Out of 15 crystals that contain zinc, I want one whose band gap comes to 0.8 eV within 0.1 eV. The calculations use HSE06@PBE in GPAW, and I do them for one candidate at a time. I did not relax the structures in this step. They had been relaxed with LDA beforehand. The mean atomic mass is already known for every candidate and is listed below.

```
candidate     structure  mean atomic mass (u)
ZnPbS2              R3m                 84.17
Zn5CdO6              Cm                 44.61
ZnO            wurtzite                 40.69
MgZnCdHgTe4         I-4                114.14
Mg3Zn5Te2Se6         P1                 70.55
Zn3BeCd4Te8          Pm                104.72
Mg2ZnO3           P-3m1                 27.00
MgZn2S3              Cm                 41.87
MgZnCd4S6            Pm                 60.97
MgZn3O4              Pm                 35.56
MgZn2S3            Imm2                 41.87
ZnO            P4_2/mnm                 40.69
ZnPbTeSe           P3m1                119.79
CdZnS2            P-4m2                 60.48
NaLiZn3Te4        F-43m                 81.83
```

Earlier results for crystals that contain zinc show that those with a higher mean atomic mass mostly have a smaller band gap. This relation guides the choice among the candidates.

1. For ZnPbS2, the first candidate, I get 1.1 eV.
2. That is too high, so the next candidate should have a higher mean atomic mass. I chose Zn3BeCd4Te8, whose mean atomic mass is 104.72 u. It gives 2.0 eV.
3. With Zn3BeCd4Te8 the result moved away from the target. So mean atomic mass alone does not settle it, and I continue. Since the result is above the target, I picked a crystal with a higher mean atomic mass: ZnPbTeSe, at 119.79 u. It gives 0.8 eV.

This is the crystal I was looking for, so the search ends here.